We look among 14 crystals that contain indium for one whose band gap is 2.20 eV, to within 0.10 eV. Each candidate is calculated separately with PBEsol in CP2K. The geometries come from an earlier relaxation with PBE, not from the method used for the values. The mean atomic mass of every candidate is already known:

```
candidate          mean atomic mass (u)
ScGa2InN4 (P3m1)                   44.4
Al4In (I4/mmm)                     44.5
YSc2In2N5 (R3m)                    47.8
GaInP2 (Pca2_1)                    61.6
InBP2 (P3m1)                       46.9
ScAl2InN4 (Aem2)                   33.7
ScAl2InN4 (I-42m)                  33.7
ScGaInN3 (C2/m)                    45.3
Li5In3O4 (Pm)                      36.9
AlInO3 (Cc)                        38.0
ScAl2InN4 (I-4)                    33.7
InAgIr4O8 (F-43m)                  80.0
SrZrIn3Sn3 (P4mm)                 109.9
Sc2GaInO6 (P-3m1)                  37.0
```

For crystals that contain indium, earlier results point one way: a higher mean atomic mass mostly comes with a smaller band gap. The choice of candidate follows this.

The first crystal calculated is Al4In. Result: 0.00 eV. Too low, so we go to a lower mean atomic mass: ScAl2InN4 (Aem2) (33.7 u), which gives 2.17 eV. That fits, so the search stops with this crystal after two runs.